# Finding the strain along [110] under uniaxial stress at which Mg2Si (antifluorite) reaches a target mean nearest-neighbour distance

We determine at what strain along [110] under uniaxial stress the mean nearest-neighbour distance of Mg2Si (antifluorite) comes to 2.7225 Å within a tolerance of 0.0020 Å. The calculations are carried out with PBE in GPAW 26.7.0. Within the present set of calculations, the setting can take only the values -2.25, -1.5, -0.75 and 0 %, and values in between are not accessible.

We begin at 0 %, where the calculation yields 2.7543 Å.
As the current result is too high and stretching a crystal usually moves its atoms apart, the search continues on the side this indicates, with −1.5 %. That run gives 2.7324 Å.
The linear estimate from the last two runs places the target at roughly −2.18 %, so the next run is made at −2.25 %, the nearest setting available. It gives 2.7221 Å.
The target of 2.7225 Å is thus met within the tolerance, which concludes the search.